## Searching crystals that contain calcium for a given Young's modulus

This search goes through 11 crystals that contain calcium for a Young's modulus of 127 GPa, within 4 GPa. PET-OMAD-S calculations in UPET 0.3.1 treat one candidate at a time.

Earlier calculations give the mean nearest-neighbour distance of each candidate:

```
candidate  structure  mean nearest-neighbour distance (Å)
CaMgO2          R-3m                                2.217
BaCa3S4        Pm-3m                                2.936
SrCa2BiN      P4/mmm                                2.666
CaSc2Sn2        P4mm                                2.889
CaCl2           Pbcn                                2.712
CaF2            Pnnm                                2.241
CaMg2SbAs      P-3m1                                2.811
CaGaSiH         P3m1                                2.069
CaMgTe2         P3m1                                2.847
Ca2AsI          R-3m                                3.000
CaCu4Pt        P-6m2                                2.559
```

Earlier results for crystals that contain calcium suggest that a larger mean nearest-neighbour distance usually comes with a lower Young's modulus. The search uses this.

For CaMgO2, the first candidate, the Young's modulus comes out as 207 GPa. That is too high, so the next candidate has a larger mean nearest-neighbour distance: SrCa2BiN, at 2.666 Å. It gives 105 GPa. Linear estimate: a mean nearest-neighbour distance of about 2.569 Å. Nearest remaining candidate: CaCu4Pt, at 2.559 Å. Result: 130 GPa. This crystal meets the target of 127 GPa, and the search ends after three runs.